Among 10 crystals that contain mercury, we want one with a band gap of 0.35 eV, accepting a deviation of up to 0.03 eV. The candidates are run one by one with B3LYP in PySCF. We did not relax the structures with the same method. They had been relaxed with PBEsol before these calculations. Below is the mean atomic mass of each candidate, which is available before any of the new calculations.

```
candidate   structure  mean atomic mass (u)
HgCdTe2         P-4m2                   142
CdHgTeSe         P3m1                   130
HgCdTe2          P3m1                   142
Zn2HgTe2Se       P3m1                   111
HgCdTe2           R3m                   142
Cd2HgSe3         P3m1                   110
CdHgS2           P3m1                    94
CdHg2Te3         Imm2                   149
CdHg2Se3         Imm2                   125
ZnHgTeSe         P3m1                   118
```

Earlier results for crystals that contain mercury show that those with a higher mean atomic mass mostly have a smaller band gap. We use this to guide the choice of candidates. The first candidate is CdHgTeSe, and its band gap comes out as 0.00 eV. This falls short of the target. A candidate with a lower mean atomic mass is needed, and Zn2HgTe2Se, with a mean atomic mass of 111 u, gives 0.82 eV. A straight line through the last two results puts the target at a mean atomic mass of about 122 u. Of the remaining candidates, CdHg2Se3 (125 u) comes nearest, and it gives 0.35 eV. This is within the tolerance, so this crystal is the one sought.